# Identification of a crystal of prescribed formation energy among crystals of space group P3m1

The task is to find, among 10 crystals of space group P3m1, one whose formation energy equals −2.471 eV/atom within 0.040 eV/atom. Each candidate is calculated in turn with VASP at the PBE+U level.

For each candidate, the mean atomic mass is available in advance, as shown below.

```
candidate    mean atomic mass (u)
Eu3Au14Bi                  190.14
YZnCr3O8                    33.71
LiYCr3O8                    29.22
LuCr3CuO8                   40.19
MgZn7Co2O10                 37.99
MgMn4O5                     32.41
MgZn4Co3O8                  36.91
Ba6Mn5IrO18                 52.63
Zn7NiPb2O10                 54.54
Zn7Co2NiO10                 39.71
```

Earlier results for crystals of space group P3m1 show that a higher mean atomic mass mostly goes with a higher formation energy. This is used to guide the choice of candidates.

For LuCr3CuO8, the first candidate, a formation energy of −2.245 eV/atom is calculated. The value exceeds the target. Next, LiYCr3O8 is chosen for its lower mean atomic mass (29.22 u), and −2.466 eV/atom is obtained. The target, −2.471 eV/atom, is met by this crystal, which is therefore the one sought.